Among 8 crystals that contain thallium, the search looks for one with a band gap of 2.8 eV, within 0.1 eV. Each candidate is calculated separately with PW91 in GPAW 26.7.0. The crystal structures were relaxed beforehand with a different method, PBEsol.

The table below gives the known mean atomic mass for every candidate.

```
candidate           mean atomic mass (u)
InTlS2 (P6_3/mmc)                   95.8
ZrHfInTlO6 (Cm)                     68.5
Zr2InTlO6 (Amm2)                    59.8
CaInTlN2 (Cm)                       77.5
TlCu2Se2 (I4/mmm)                   97.9
Ga2Tl2Te3Se (Fmm2)                 126.2
TlPF6 (R-3m)                        43.7
CaGaTlN2 (Cm)                       68.4
```

In crystals that contain thallium, the band gap is mostly smaller when the mean atomic mass is higher, as earlier results show. The search uses this trend to pick candidates.

The first run, for CaInTlN2, yields a band gap of 0.3 eV.

To raise the result, the search moves to a lower mean atomic mass, choosing TlPF6 (43.7 u). Its result is 5.9 eV.

A straight line through the last two results puts the target at a mean atomic mass of about 62.4 u. Of the remaining candidates, Zr2InTlO6 comes nearest, at 59.8 u, and gives 2.8 eV.

This crystal is the one that was looked for, and the search ends after three runs.